The task is to find, among 14 crystals that contain oxygen, a crystal with a minimum direct gap of 2.94 eV, to within 0.10 eV, calculating one candidate at a time with r2SCAN in VASP.

Each candidate's mean atomic mass is already available, as listed here:

| candidate | structure | mean atomic mass (u) |
|---|---|---|
| CaSc2HfO6 | P4/mmm | 40.45 |
| MgZn2CdSi2O8 | C2 | 32.26 |
| Ti2GeO6 | C2 | 29.37 |
| LaMnPO | P4/nmm | 60.21 |
| SrCaZr2O6 | I-42m | 40.61 |
| ZnSn2PbO6 | R3 | 60.60 |
| In2Cd3SnO8 | Cm | 58.11 |
| Mg6WTeO12 | R-3 | 32.46 |
| TiGeO4 | P-4m2 | 30.75 |
| BaHfTi2O7 | Imma | 47.60 |
| Cd2SiO4 | I4/mmm | 45.27 |
| LiAg7O4 | R-3m | 68.84 |
| MgZn3O4 | R3m | 35.56 |
| TaNb2VO10 | Amm2 | 41.26 |

We lean on earlier results for crystals that contain oxygen here, which show that those with a higher mean atomic mass mostly have a smaller minimum direct gap.

1. First up is SrCaZr2O6, which gives 4.32 eV.
2. The result is too high, so a crystal with a higher mean atomic mass comes next: In2Cd3SnO8, with a mean atomic mass of 58.11 u. It gives 0.78 eV.
3. Following a straight line through the last two results lands at a mean atomic mass near 47.43 u. BaHfTi2O7, at 47.60 u, is the nearest remaining match, and it gives 3.00 eV.

So this is the crystal we were looking for.